At which biaxial strain in the (001) plane does the in-plane stress of Al2B3Sb5 (I-4m2) come to 1.249 GPa, within 0.100 GPa? We answer this with PBE calculations in VASP. Calculations are available only at -1, -0.5, +0.5 and +1 %.

We begin at +0.5 %, which gives 0.643 GPa. It is known that more stretching needs more tensile stress. As the result was too low, the search moved to +1 % and obtained 1.260 GPa. This result lies within the tolerance, which ends the search after two runs. Exactly 1.249 GPa would follow at about +0.991 %, by interpolation between the runs.